### Finding the pressure that gives Co2CuPtO4 (P2/c) the desired volume per atom

This section follows a search for the pressure that brings the volume per atom of Co2CuPtO4 (P2/c) to 9.79 Å³, with a tolerance of 0.01 Å³, based on r2SCAN runs in VASP. Runs are available at 0, 2, 4 and 6 GPa and at no other settings, which means the setting in question can only be one of these.

The first run, at 0 GPa, gives 10.06 Å³. It is known that pressure lowers the volume per atom. With the current value too high, this pointed the search toward 2 GPa, and the run there gave 9.97 Å³. Drawing a straight line through the two most recent points puts the target at roughly 6.0 GPa, and the run at 6 GPa, the nearest available setting, yields 9.80 Å³. Since the value is within the tolerance, the search ends at this run, having used three runs in total.